At which pressure does the volume per atom of SnAs (rock salt) come to 22.1 Å³, within 0.1 Å³? We answer this with PBEsol calculations in the unnamed code. Runs are available at 0, 1.5, 3 and 4.5 GPa and at no other setting.

At 0 GPa, the first calculation yields 23.3 Å³. The value so far is too high. Since pressure lowers the volume per atom, the search moves to 1.5 GPa, which gives 22.8 Å³. From the last two runs, a linear estimate puts the target at about 3.6 GPa. The run at 3 GPa, the nearest available setting, returns 22.4 Å³. A straight line through the two latest points meets the target near 4.1 GPa. At 4.5 GPa, the closest available setting, we obtain 22.1 Å³. That meets the target of 22.1 Å³ within the tolerance, and the search stops after four runs.